The search concerned Y2GaInN4 (P-42m): at which biaxial strain in the (100) plane would its density be 5.425 g/cm³, within 0.006 g/cm³? It was carried out with SevenNet-0+D3(BJ) in SevenNet 0.13.0. No settings other than -1.5, -0.75, 0, +0.75 and +1.5 % could be used for the runs.

A first run was made at 0 %. It gave 5.450 g/cm³. The current result was too high. As stretching a crystal usually lowers its density, the setting was moved to +0.75 %, where the value came out at 5.422 g/cm³.

This result met the target of 5.425 g/cm³ within the tolerance, which ended the search after two runs. Interpolated between the runs, the setting for exactly 5.425 g/cm³ came out at about +0.670 %.